For SiO2 (P4_12_12), we are looking for the strain along [001] under uniaxial stress that gives a density of 2.139 g/cm³ within 0.004 g/cm³. Each run is an HSE06 calculation in the unnamed plane-wave code. Runs are only possible at 0, +1, +2 and +3 %.

At +3 %, the starting point, the result is 2.114 g/cm³.

Our current value is too low, and stretching a crystal usually lowers its density. That tells us which side to search, so the next setting was +2 %, giving 2.142 g/cm³.

This is close enough to the target of 2.139 g/cm³, and we stop after two runs.